Selecting a crystal from crystals that contain magnesium by its band gap

The aim of this numerical experiment is to find, among 14 crystals that contain magnesium, one whose band gap is 3.3 eV within 0.2 eV. The band gap is calculated with r2SCAN+D3(BJ) in GPAW 26.7.0, one candidate at a time. The following table lists the mean nearest-neighbour distance of each candidate, as known from earlier calculations.

```
candidate	mean nearest-neighbour distance (Å)
Mg2C (antifluorite)	2.34
MgCdB4H16 (Cmm2)	1.29
Mg2AsBr (R3m)	2.54
MgSiN2 (P3m1)	1.78
MgCdTe2 (P3m1)	2.79
CaMg2SbN (P4/mmm)	2.41
Mg2AuAs (Heusler)	2.87
Mg2Si (antifluorite)	2.73
MgZnTe2 (P3m1)	2.67
LiMg2Hg (Heusler)	2.89
MgSe2 (CdI2 type)	2.67
MgSnTeSe (P-6m2)	2.73
CsMgF3 (cubic perovskite)	2.26
LiMg2Ag (Heusler)	2.85
```

For crystals that contain magnesium, earlier results indicate that a larger mean nearest-neighbour distance mostly comes with a smaller band gap, so the next candidate is picked accordingly.

1. We begin with MgSe2, and the calculation gives 0.0 eV.
2. This is too low, so the next candidate should have a smaller mean nearest-neighbour distance. We choose CsMgF3, whose mean nearest-neighbour distance is 2.26 Å, and obtain 8.1 eV.
3. From the last two results on a straight line, the target lies at about 2.50 Å in mean nearest-neighbour distance. The run on Mg2AsBr (2.54 Å) gives 0.5 eV.
4. By a straight line through the last two results, the target lies near a mean nearest-neighbour distance of 2.44 Å. CaMg2SbN comes closest among the rest (2.41 Å) and gives 0.5 eV.
5. Because the last result is too low, we move to Mg2C, whose mean nearest-neighbour distance of 2.34 Å is smaller. The calculation yields 1.1 eV.

In total, five runs were carried out, and the search ends without locating the wanted crystal. From the trend in the results and the guiding rule, its mean nearest-neighbour distance ought to lie between 2.26 Å and 2.34 Å, but the remaining candidates all fall outside this window. The nearest value found belongs to Mg2C and amounts to 1.1 eV.